Among 14 crystals of four elements, which reaches a shear modulus of 62.9 GPa to within 5.0 GPa? Calculations with UPET at the PET-OMAD-S level, one crystal at a time, decide it.

The table lists the mean nearest-neighbour distance of each candidate, taken from earlier calculations.

| candidate | mean nearest-neighbour distance (Å) |
|---|---|
| Al2Ga5Bi3As4 (R3m) | 2.53 |
| Zn2SiSnBi4 (I-4) | 2.72 |
| Ca6AsPCl6 (P4/mmm) | 2.81 |
| TaV5CN5 (P3m1) | 2.04 |
| MgZnHgTe3 (Imm2) | 2.72 |
| Mg4AgAu3Sb4 (P-43m) | 2.78 |
| Rb2AgBiBr6 (P4/mmm) | 2.94 |
| Hf2Si3GeN8 (Pm) | 1.80 |
| Mg2ZnAsP (P3m1) | 2.56 |
| SiGe3Sn2N8 (R-3m) | 1.97 |
| TiTa2NbC4 (R3m) | 2.19 |
| Sc2GaIn2N5 (R-3m) | 2.23 |
| Sc6InB2Sb (P4/mmm) | 2.49 |
| SnPbSeS (P3m1) | 2.90 |

Among crystals of four elements, a larger mean nearest-neighbour distance has mostly gone with a lower shear modulus in earlier results. The choice follows this. Starting with SnPbSeS, the shear modulus comes out as 19.5 GPa. Below the target, hence Mg2ZnAsP next, whose mean nearest-neighbour distance of 2.56 Å is smaller. Result: 31.4 GPa. Since the value is too low, we pick Sc2GaIn2N5 with its smaller mean nearest-neighbour distance (2.23 Å) and obtain 89.8 GPa. A linear estimate from the last two results points to a mean nearest-neighbour distance near 2.38 Å, so we take Sc6InB2Sb (2.49 Å), the nearest remaining, and get 65.9 GPa. The result is within tolerance, so this is the crystal sought, and the search ends after four runs.